Among 11 crystals of space group R3m that contain sulfur, we look for one whose elastic constant C13 comes to 15 GPa, with a tolerance of 1 GPa. We compute the elastic constant C13 candidate by candidate, using rev-vdW-DF2 in CP2K. The table below lists the mean nearest-neighbour distance for each candidate, taken from earlier calculations.

| candidate | mean nearest-neighbour distance (Å) |
|---|---|
| WSeS | 2.465 |
| ZnCd3Se3S | 2.504 |
| Ge4SeS3 | 2.576 |
| GeSnS2 | 2.714 |
| GeS | 2.570 |
| LiCSN | 1.485 |
| HfSeS | 2.583 |
| ZnSnS2 | 2.460 |
| ZnPb3Se3S | 2.599 |
| Sb2Te2S | 2.962 |
| Ge4Se3S | 2.610 |

The choice follows a trend from earlier results. In crystals of space group R3m that contain sulfur, the elastic constant C13 is mostly higher when the mean nearest-neighbour distance is larger.

We start with GeS, whose elastic constant C13 comes out at 28 GPa.

With the result above the target, we turn to a smaller mean nearest-neighbour distance. The candidate ZnSnS2 has a mean nearest-neighbour distance of 2.460 Å and gives 9 GPa.

We fit a straight line to the last two results and obtain a mean nearest-neighbour distance of about 2.495 Å for the target. The closest remaining candidate, ZnCd3Se3S with 2.504 Å, gives 36 GPa.

This is above the target, so we pick a crystal with a smaller mean nearest-neighbour distance next: WSeS, with a mean nearest-neighbour distance of 2.465 Å. It gives 15 GPa.

This matches 15 GPa within the tolerance, so the search ends here after four runs.